## Looking for the biaxial strain in the (0001) plane that gives TiWSe3S (P3m1) the wanted density of states near the Fermi level

Looking for the biaxial strain in the (0001) plane that puts the density of states near the Fermi level of TiWSe3S (P3m1) at 0.277 states/eV per atom to within 0.004 states/eV per atom, using PBEsol calculations in GPAW. Structures come from an earlier relaxation with PBE+D3(BJ). The available settings are limited to -4.5, -3, -1.5 and 0 %, and the answer must be sought among these.

At 0 % the first run comes out at 0.219 states/eV per atom. Since the first run already used an extreme setting and its value was too low, the search can only move one way. −3 % is next and gives 0.279 states/eV per atom. Close enough to 0.277 states/eV per atom, so we're done.